We search 11 crystals that contain vanadium for one with a shear modulus of 102.28 GPa, within 6.00 GPa, computing candidates one by one with PET-OMAD-S in UPET.

Below, each candidate is listed with its volume per atom from earlier calculations.

| candidate | structure | volume per atom (Å³) |
|---|---|---|
| YVAl6 | Cmcm | 16.67 |
| Ti2VPd3Ge3 | Amm2 | 14.94 |
| Ti3VSi8 | Pmm2 | 13.62 |
| V2Ga | I4/mmm | 13.51 |
| NbV4Si3 | I4/mcm | 13.40 |
| VMo2B6 | R-3m | 8.33 |
| Ti2VC3 | P-3m1 | 9.46 |
| HfV2B6 | R-3m | 8.42 |
| V3MoN4 | P-6m2 | 8.74 |
| V6BC3 | Amm2 | 9.04 |
| NbVFe2Sb2 | P-4m2 | 16.40 |

Among crystals that contain vanadium, a larger volume per atom has mostly gone with a lower shear modulus in earlier results, and the search uses this as a guide. The first candidate is Ti3VSi8, with a shear modulus of 95.84 GPa. With the result too low, we turn to NbV4Si3, which has a smaller volume per atom (13.40 Å³). Result: 102.91 GPa. The search is therefore over: this crystal meets 102.28 GPa.